**Searching crystals that contain indium for a given Fermi velocity**

The question is which of 15 crystals that contain indium has a Fermi velocity of 6.12 ×10⁵ m/s, within 0.30 ×10⁵ m/s. The Fermi velocity is calculated for one candidate at a time with HSE06 in VASP. Before these calculations, the structures had been relaxed with a different method, r2SCAN. As a guide, the mean atomic mass of all candidates is listed here.

\begin{tabular}{lr}
\hline
candidate & mean atomic mass (u) \\
\hline
InAs (rock salt) & 94.87 \\
In2Pd (antifluorite) & 112.02 \\
InCuPd2 (Heusler) & 97.80 \\
In2TeSe (R-3m) & 109.05 \\
InSb (C2/m) & 118.29 \\
InAs (NiAs type) & 94.87 \\
InNiBi (half-Heusler) & 127.50 \\
InBAsP (R3m) & 57.88 \\
InAg3 (Cu3Au type) & 109.61 \\
InTe (rock salt) & 121.21 \\
InCu3 (Cu3Au type) & 76.36 \\
InAu3 (Cu3Au type) & 176.43 \\
InPd3 (Cu3Au type) & 108.52 \\
InNiSb (half-Heusler) & 98.42 \\
V2In (I4/mmm) & 72.23 \\
\hline
\end{tabular}

Earlier results for crystals that contain indium suggest that a higher mean atomic mass usually goes with a higher Fermi velocity, and we use that to guide the choice.

First up is InAs (NiAs type), and its Fermi velocity is 8.72 ×10⁵ m/s.

That is too high, so the next candidate should have a lower mean atomic mass: V2In, with 72.23 u. It gives 6.24 ×10⁵ m/s.

So this is the one, and the search ends after two runs.